### Finding the right transverse speed of sound among crystals of space group P-6m2 that contain nitrogen

Which of 11 crystals of space group P-6m2 that contain nitrogen had a transverse speed of sound of 4.77 km/s, within 0.04 km/s? The transverse speed of sound was calculated for one candidate at a time with PET-MAD-S 1.6 in UPET 0.3.1.

The mean atomic mass was already known for every candidate, as the table below lists.

```
candidate  mean atomic mass (u)
HfWN2                      97.6
HfMo2N3                    68.7
Ti4AlInN2                  45.2
La2VMoN4                   60.1
TaW2N3                     98.4
TiTaN2                     64.2
Zr2Mo3N5                   54.0
Nb4AlSiN2                  56.8
ZrHf2NbN4                  74.6
HfNbCN                     74.4
Sc2TaNbN4                  52.5
```

This rule held for crystals of space group P-6m2 that contain nitrogen in earlier results: those with a higher mean atomic mass mostly had a lower transverse speed of sound. It shaped the order of the search.

The calculation for TiTaN2, the first candidate, gave 4.34 km/s.

Since the value was below the target, Sc2TaNbN4 was tried next, with a lower mean atomic mass of 52.5 u. The result was 4.79 km/s.

This crystal met the target, and the search ended there.